### Target effective electron mass of SrHfAl2O6 (R32) by varying the pressure

We searched for the pressure that brings the effective electron mass of SrHfAl2O6 (R32) to 0.703 mₑ within 0.007 mₑ, using rVV10 in VASP. Structures were relaxed beforehand with r2SCAN. We can run at 0, 4, 8 and 16 GPa and at no other setting.

Starting at 0 GPa, we obtain 0.642 mₑ.

With the first run at an extreme setting and its value too low, the search can only continue to one side. 4 GPa gives 0.671 mₑ.

From a straight line through the last two runs, the estimate is 8.4 GPa. The run at 8 GPa, nearest to it, gives 0.702 mₑ.

The result is within tolerance, which ends the search after three runs.